## Screening crystals that contain nitrogen for a target minimum direct gap

Which of 10 crystals that contain nitrogen has a minimum direct gap of 3.215 eV within 0.200 eV? Minimum direct gap is calculated one candidate at a time with HSE06 in VASP. The structures used had been relaxed with rVV10.

Candidates and their known mean atomic mass:

```
candidate,structure,mean atomic mass (u)
GaN,Fmm2,42
Fe2As2Br3N3,P1,54
AlBN2,P-6m2,16
AlN,Fmm2,20
AlB3N4,Amm2,14
AlB2AsN2,Cm,25
AlB2PN2,Cm,18
BN,Fmm2,12
BN,P-6m2,12
AlB2SbN2,Cm,33
```

Among crystals that contain nitrogen, those with a higher mean atomic mass have mostly had a smaller minimum direct gap in earlier results, which guides the search.

First candidate: BN (P-6m2), 5.850 eV. The result is too high, which points to a higher mean atomic mass. The next candidate is therefore AlB2SbN2, with a mean atomic mass of 33 u, and it gives 1.836 eV. A straight line through the last two results puts the target at a mean atomic mass of about 26 u. Nearest among those left is AlB2AsN2 (25 u), giving 2.212 eV. Below the target, so a lower mean atomic mass is tried next. AlBN2, at 16 u, gives 3.668 eV. Above the target, so a higher mean atomic mass is tried next. AlN, at 20 u, gives 3.145 eV. Close enough to 3.215 eV, so this is the crystal sought.